# Selecting among crystals that contain carbon a crystal with a chosen elastic constant C33

The task is to find, among 15 crystals that contain carbon, a crystal whose elastic constant C33 is 431.1 GPa, allowing a deviation of 20.0 GPa. We calculate the candidates one after another with PET-OMat-S in UPET 0.3.1.

For each candidate, the volume per atom is known from earlier calculations and is shown below.

```json
[
  {"candidate": "ScTl3C3", "structure": "P6_3/mmc", "volume per atom (Å³)": 17.43},
  {"candidate": "HfSi2C3", "structure": "I-4m2", "volume per atom (Å³)": 12.26},
  {"candidate": "HfTiV2C2N2", "structure": "P4/mmm", "volume per atom (Å³)": 10.16},
  {"candidate": "Sc2Pd3Ru3C2", "structure": "P-4m2", "volume per atom (Å³)": 14.05},
  {"candidate": "Ti3V5C4", "structure": "P3m1", "volume per atom (Å³)": 11.61},
  {"candidate": "TaRuCN", "structure": "P-6", "volume per atom (Å³)": 11.28},
  {"candidate": "TaNb2C3", "structure": "P-6m2", "volume per atom (Å³)": 11.70},
  {"candidate": "Ge3C", "structure": "R3m", "volume per atom (Å³)": 17.63},
  {"candidate": "Si8GeC", "structure": "R3m", "volume per atom (Å³)": 18.63},
  {"candidate": "Nb4V2C3N3", "structure": "P3m1", "volume per atom (Å³)": 10.53},
  {"candidate": "Mn2GaFeC", "structure": "P4/mmm", "volume per atom (Å³)": 10.90},
  {"candidate": "GeSn3C2", "structure": "P6_3mc", "volume per atom (Å³)": 20.28},
  {"candidate": "YIn3C3", "structure": "P6_3/mmc", "volume per atom (Å³)": 16.64},
  {"candidate": "Hf2TaNbCN3", "structure": "P4mm", "volume per atom (Å³)": 11.48},
  {"candidate": "GePbC2", "structure": "P6_3mc", "volume per atom (Å³)": 15.47}
]
```

For crystals that contain carbon, earlier results suggest a simple rule: where the volume per atom is larger, the elastic constant C33 is mostly lower. We let this rule guide the search.

1. A first calculation is made for Ti3V5C4. The result is 277.5 GPa.
2. Since the value is too low, the next candidate should have a smaller volume per atom. We take Nb4V2C3N3 (10.53 Å³) and find 431.9 GPa.

Since the value lies within the tolerance, this is the crystal we set out to find. In total the search required two runs.